The question is which of 9 crystals of space group I-42d reaches a formation energy of 0.0793 eV/atom, within 0.0100 eV/atom. I compute the candidates one by one with AM05 in SIESTA. From earlier calculations, I already have the volume per atom for every candidate:

| candidate | volume per atom (Å³) |
|---|---|
| GeSnP2 | 22.20 |
| SiSn3 | 24.41 |
| CuAsSe2 | 25.08 |
| GeSnAs2 | 24.95 |
| ZnSnSb2 | 31.98 |
| NaGaTe2 | 34.57 |
| Sn3Bi | 28.91 |
| GeSnN2 | 14.46 |
| GaAgTe2 | 30.83 |

I chose candidates with this in mind: among crystals of space group I-42d, earlier results show that the formation energy is mostly lower where the volume per atom is larger.

For ZnSnSb2, the first candidate, I get 0.0348 eV/atom. The last result falls short, so I turn to Sn3Bi, whose volume per atom of 28.91 Å³ is smaller. This gives 0.0171 eV/atom. Contrary to the rule of thumb, Sn3Bi took the value further from the target. The volume per atom clearly does not decide everything, and I go on. Since the value is below the target, I choose CuAsSe2, whose volume per atom is smaller at 25.08 Å³. Its result is 0.0751 eV/atom. With this result, the search is complete. This is the crystal I was after.